Data on Fe (bcc): density of states near the Fermi level versus thickness of a film with (001) faces

Calculations with PBE in GPAW 26.7.0 were used to determine at which thickness of a film with (001) faces the density of states near the Fermi level of Fe (bcc) comes to 1.24 states/eV per atom, within 0.01 states/eV per atom. Runs are available at 4.2, 9.9, 15.6 and 21.2 Å and at no other settings, which means the setting in question can only be one of these.

The initial run is made at 15.6 Å and gives 1.13 states/eV per atom. This is too low, and since one run alone does not show which way to go, a second run is made at 4.2 Å, giving 1.24 states/eV per atom. Since the value is within the tolerance, the search ends at this run, having used two runs in total.